Pressure needed for a given band gap in PbTe (rock salt)

Target: a band gap of 0.559 eV ± 0.005 eV for PbTe (rock salt). Setting varied: pressure. Method: PBEsol, run in Quantum ESPRESSO. The accessible settings are limited to 0, 0.5, 1, 1.5 and 2 GPa.

At 0 GPa the first run gives 0.611 eV. An extreme setting was tried first, and its value is too high. The search therefore moves to the remaining side, starting with 1 GPa, which yields 0.560 eV. The target 0.559 eV is met within the tolerance, and the search ends.